We search for the pressure at which the volume per atom of NaCl (zinc blende) reaches 36.12 Å³ within 0.90 Å³, computing each run with PBE in the unnamed code. The setup permits runs at -2, -1, 0, 0.9, 2.1, 4.5, 9, 15, 22.5 and 30 GPa. No intermediate or further settings enter the calculation.

At 15 GPa, the first calculation yields 20.92 Å³.

So far the value is too low. We know that pressure lowers the volume per atom. The next run therefore uses 4.5 GPa and returns 25.56 Å³.

Not far enough yet. The next run goes on to 0.9 GPa and returns 29.14 Å³.

From a linear estimate through the last two points, the target lies at about -6.12 GPa. At the nearest setting, -2 GPa, we find 36.48 Å³.

At -2 GPa the value is 36.48 Å³, close enough to 36.12 Å³. The search takes four runs.